Which of the crystals that contain nitrogen has the wanted mean nearest-neighbour distance

Calculations with PBEsol in VASP 6.6.1, done one candidate at a time, were used to find which of 11 crystals that contain nitrogen has a mean nearest-neighbour distance of 2.277 Å, within 0.004 Å. Candidates with their known mean atomic mass:

```
candidate   structure  mean atomic mass (u)
HfNb2CN2         Immm                 67.39
TaNbN2           Pmmn                 75.47
Ga4Sb3N         P-43m                 82.27
Hf2Nb3C2N3       C2/m                 70.17
La3InN          Pm-3m                109.11
AlGa4As3N2        R3m                 55.87
Zr3Hf5C2N6         Pm                 79.64
Sr2TiN2F2      I4/mmm                 41.30
CdCN2           I-42d                 38.11
NbW2CN2          Amm2                 83.44
HfNb2N3        P4/mmm                 67.72
```

The choice is guided by earlier results for crystals that contain nitrogen, where a higher mean atomic mass mostly came with a larger mean nearest-neighbour distance.

First candidate: La3InN, with a mean nearest-neighbour distance of 2.742 Å. That is above target. Next is Zr3Hf5C2N6, with a lower mean atomic mass of 79.64 u. Result: 2.253 Å. A linear estimate through the last two runs gives about 81.09 u in mean atomic mass. The closest candidate not yet run is Ga4Sb3N, at 82.27 u. It gives 2.278 Å. That is close enough to 2.277 Å to be within the tolerance, so this crystal is the one sought.